# Screening crystals that contain gallium to match a target effective hole mass

In this example we had 14 crystals that contain gallium and wanted to find one with an effective hole mass of 1.197 mₑ, within 0.040 mₑ. We calculated the effective hole mass with PBE in Quantum ESPRESSO, one candidate at a time.

Before starting, we collected the band gap of every candidate from earlier calculations, as shown in the following table.

| candidate | structure | band gap (eV) |
|---|---|---|
| GaInS3 | Cm | 0.9 |
| Lu4AlGa3O12 | R3 | 3.3 |
| Al3GaIn2N6 | P3m1 | 0.8 |
| Sc2GaInO6 | P-3m1 | 2.1 |
| YGaO3 | R-3c | 3.8 |
| GaCuSeS | Cc | 0.3 |
| AlGaSbP | I2_12_12_1 | 0.4 |
| Al3Ga3In2N8 | Pm | 1.1 |
| Al8GaInP10 | Pm | 1.4 |
| Al4GaAs2P3 | Imm2 | 1.4 |
| Sc2Al3GaN6 | P-1 | 1.4 |
| AlGa4As4P | Cm | 0.7 |
| Al2GaAsP2 | Cm | 1.6 |
| Sc2Al3GaN6 | Cm | 1.4 |

We used a trend seen in earlier results for crystals that contain gallium: those with a larger band gap mostly had a larger effective hole mass. This guided which candidate we picked.

The first candidate was Al8GaInP10, and its effective hole mass came out as 0.371 mₑ.

We were below the target. Following the rule of thumb, we tried YGaO3, whose band gap of 3.8 eV is larger. The result was 1.207 mₑ.

This crystal met the target of 1.197 mₑ within the tolerance, so we stopped.